# Finding the biaxial strain in the (0001) plane that gives Si5GeSnC5 (P3m1) the wanted density

Using GFN1-xTB in tblite 0.8.0, I search for the biaxial strain in the (0001) plane at which the density of Si5GeSnC5 (P3m1) equals 4.219 g/cm³, within 0.006 g/cm³. The settings at which I am able to carry out runs are -1, -0.5, 0, +0.5 and +1 %.

At 0 % the calculation gives 4.156 g/cm³. My result is too low at this point. Since stretching a crystal usually lowers its density, the next setting should be -1 %. It gives 4.218 g/cm³. The result is close enough to the target, so I end the search after two runs.